# ZrTi2Pb3O9 (Cmmm): adjusting pressure to reach a chosen lattice parameter c

Using PBEsol in VASP, we look for the pressure at which the lattice parameter c of ZrTi2Pb3O9 (Cmmm) comes to 4.021 Å, with a tolerance of 0.002 Å. Only the settings 0, 1.5, 3 and 4.5 GPa are open to us for calculations.

The search starts at 1.5 GPa, where the result is 4.009 Å.

So far the result is too low. We know that pressure usually shortens the lattice parameters. This points to 0 GPa, which yields 4.020 Å. The result falls within the tolerance, so no further run is needed.